Task: find the pressure that gives Ti2CO2 (I-4m2) a density of 3.737 g/cm³, within 0.030 g/cm³. The answer comes from PBE calculations done in VASP. Only 0, 2, 4 and 8 GPa are possible as settings for the runs.

The search starts at 0 GPa. The result is 3.253 g/cm³.

So far the result is too low. It is known that pressure raises the density. This points to 4 GPa as the next setting, which gives 3.735 g/cm³. This is within the tolerance, and the search ends after two runs.